At what pressure does the mean nearest-neighbour distance of NbN (WC type) reach 2.219 Å, within 0.001 Å? Calculations with AM05 in VASP were used to find out. Bear in mind that we can only look at 0, 3, 6, 9 and 12 GPa, since those are the settings for which runs can be done here.

The search begins at 0 GPa, which gives 2.226 Å. The value so far is too high. Since pressure usually brings the atoms closer together, the next setting to try is 3 GPa, which gives 2.219 Å. This is within the tolerance of the target, so the search stops here after two runs.